We searched for the pressure at which Al2NiRh (P4/mmm) had a mean nearest-neighbour distance of 2.506 Å, allowing a deviation of 0.001 Å. All runs used PBEsol in GPAW. We restricted ourselves to 0, 1.5, 3, 4.5 and 6 GPa, because no calculations could be carried out at any other setting.

As a starting point we chose 1.5 GPa. The result was 2.512 Å. At this point the value was too high. We knew that pressure usually brings the atoms closer together, so we chose 3 GPa as the next setting, on the side that this pointed to. It gave 2.506 Å. This was within the tolerance, so the search stopped here.